We look for the biaxial strain in the (100) plane at which ZrPtS4 (P2/m) has a mean nearest-neighbour distance of 2.444 Å, within 0.001 Å. All runs use PET-MAD-S 1.6+D3(BJ) in UPET. Calculations can be run at -3, -2, -1 and 0 % and at no other settings.

We start at -1 % and obtain 2.439 Å.

The value so far is too low. Since stretching a crystal usually moves its atoms apart, the next run used 0 %, which gave 2.444 Å.

That lies within tolerance of the target of 2.444 Å. The search ends after two runs.